## Selection of a crystal with a prescribed maximum zone-centre phonon frequency without LO shift from crystals that contain palladium

This record addresses the following question: which of 14 crystals that contain palladium has a maximum zone-centre phonon frequency without LO shift of 344.0 cm⁻¹, within 10.0 cm⁻¹? The maximum zone-centre phonon frequency without LO shift is calculated for one candidate at a time with PET-OMat-S in UPET. The mean nearest-neighbour distance of each candidate is known from earlier calculations and is listed below.

| candidate | structure | mean nearest-neighbour distance (Å) |
|---|---|---|
| Ni3Pd | P6_3/mmc | 2.5150 |
| InAu3Pd | P3m1 | 2.7265 |
| Ni3PdSiGe | P3m1 | 2.4012 |
| PdPtSi2 | P2_1/m | 2.4394 |
| PdMoSi | half-Heusler | 2.5596 |
| PdIrSi | Amm2 | 2.3864 |
| FePd | WC type | 2.6712 |
| Pd2SiGe | Pm | 2.4876 |
| ZrPd6Si3Ge3 | P-6m2 | 2.5281 |
| CoPdB | Fmmm | 2.2336 |
| AlNiPdBi | Pmn2_1 | 2.5924 |
| Ag3Pd | I4/mmm | 2.8787 |
| Y2ZnPdSn4 | P4/mmm | 3.1487 |
| CuAuPd2 | P3m1 | 2.6933 |

In earlier results for crystals that contain palladium, the maximum zone-centre phonon frequency without LO shift was mostly lower when the mean nearest-neighbour distance was larger. This tendency is used to select among the candidates. The first candidate is Y2ZnPdSn4, with a maximum zone-centre phonon frequency without LO shift of 192.3 cm⁻¹. Too low, so the search moves to a smaller mean nearest-neighbour distance. InAu3Pd, with 2.7265 Å, gives 157.7 cm⁻¹. InAu3Pd moved the result away from the target, showing that the mean nearest-neighbour distance is not all that matters. Since the result is below target, CoPdB is chosen for its smaller mean nearest-neighbour distance of 2.2336 Å. It gives 447.1 cm⁻¹. The straight line through the two most recent results reaches the target at a mean nearest-neighbour distance of about 2.4092 Å. Ni3PdSiGe, whose mean nearest-neighbour distance of 2.4012 Å is nearest, yields 350.6 cm⁻¹. The search therefore ends with this crystal, having required four runs in total.